**Searching films that contain arsenic for a target ionisation energy**

The question is which of 13 films that contain arsenic has an ionisation energy of 5.515 eV, within 0.030 eV. I calculated candidates one at a time using LDA in SIESTA. The crystal structures were relaxed with PBEsol before these calculations.

The table below gives the band gap of each candidate, taken from earlier calculations.

```
candidate          crystal structure    film  band gap (eV)
AlGa4As4P(010)                    Cm   7.9 Å           1.03
In3Sb2As(11-20)                 P3m1   9.0 Å           0.76
In3AsN2(100)                    Imm2   7.5 Å           0.64
In5As3P2(11-20)                  R3m   6.4 Å           0.45
Ga4InAs5(100)                    I-4   4.6 Å           0.51
Al2InSbAs2(100)                 Imm2   6.3 Å           0.15
AlGa4As3P2(100)                I-4m2   3.9 Å           1.66
AlBAsN(11-20)                    R3m   9.8 Å           0.70
Al5As4P(100)                   I-4m2   8.0 Å           1.10
AlGaAsN(11-20)                  P3m1   7.0 Å           0.96
Ca2Si2As3Br3(010)                 Cm   8.2 Å           1.12
Ga2AsCl(100)                  Pmn2_1   4.0 Å           1.18
Al6SbAsP4(010)                    Cm  17.9 Å           0.52
```

In earlier results for films that contain arsenic, the ionisation energy is mostly higher when the band gap is larger. This trend guides the choice.

1. The search starts at Al5As4P(100), whose ionisation energy is 5.465 eV.
2. Since the result is below the target, I picked Ga2AsCl(100), with a larger band gap of 1.18 eV. Its result is 5.330 eV.
3. Ga2AsCl(100) broke the rule of thumb, moving away from the target, so band gap is only a rough guide. The search continued. To bring the value up I chose AlGa4As3P2(100), with a larger band gap (1.66 eV). It gives 5.528 eV.

AlGa4As3P2(100) meets the target with 5.528 eV, after three runs.